I wanted to find the biaxial strain in the (0001) plane at which Al2O3 (R3m) has a minimum direct gap of 5.763 eV (tolerance 0.020 eV), so I ran GPAW 26.7.0 with HSE06@PBE at several settings. The crystal structures I started from were relaxed with r2SCAN. Runs are possible only at -0.75, 0, +0.75 and +1.5 %.

My first run, at 0 %, gave 6.057 eV. That is too high, and from one run I couldn't tell which way to go, so I tried +0.75 % next. It gave 5.906 eV.

From a linear estimate based on the last two results, the target should lie near +1.46 %. I ran the closest available setting, +1.5 %, and got 5.758 eV. This meets the target of 5.763 eV within the tolerance, and I ended the search after three runs.